The task is to find the biaxial strain in the (001) plane that brings the density of MgSn5O6 (P4mm) to 5.615 g/cm³, within 0.007 g/cm³, with r2SCAN+D3(BJ) calculations in VASP 6.6.1. No settings other than -0.8, 0, +0.8 and +1.6 % were accessible to the calculations.

A first calculation at 0 % gives 5.709 g/cm³. The value so far is too high. Since stretching a crystal usually lowers its density, the next setting is +0.8 %, which gives 5.659 g/cm³. Drawn through the last two runs, a straight line meets the target at about +1.50 %. The next run is at +1.6 %, the nearest setting, and gives 5.615 g/cm³. The search thus ends after three runs, the target of 5.615 g/cm³ being met within the tolerance.